### Matching a required elastic constant C13 within crystals that contain gallium

The task in this entry is to find, among 11 crystals that contain gallium, one whose elastic constant C13 is 97.4 GPa within 3.0 GPa. Each candidate is calculated separately with PBEsol in VASP 6.6.1.

For each candidate, the table gives its formation energy from earlier calculations.

| candidate | formation energy (eV/atom) |
|---|---|
| GaIn2Te2Se (P3m1) | -0.30 |
| Sc2GaInS6 (R3) | -1.21 |
| GaCu2BiO4 (P-3m1) | -0.98 |
| Al4GaP5 (I-4) | -0.54 |
| GaCuSe2 (R-3m) | -0.19 |
| AlGa2AsP2 (P3m1) | -0.41 |
| Mg2GaIn3O8 (R-3m) | -2.02 |
| GaCu2BS4 (I-42m) | -0.48 |
| Ga3CuP2Te2 (P-4m2) | -0.28 |
| TiGa (P4/mmm) | -0.53 |
| GaBiO3 (P6_3/mmc) | -1.52 |

The choice is guided by a trend seen earlier for crystals that contain gallium. Where the formation energy is higher, the elastic constant C13 is mostly lower. For GaCuSe2, the first candidate, the result is 38.9 GPa. Since the result lies below the target, I choose a candidate with a lower formation energy. It is Sc2GaInS6 (-1.21 eV/atom), and the result is 61.3 GPa. Too low. I therefore pick Mg2GaIn3O8, whose formation energy is lower at -2.02 eV/atom, and obtain 94.5 GPa. This crystal meets the target of 97.4 GPa, so the search ends here.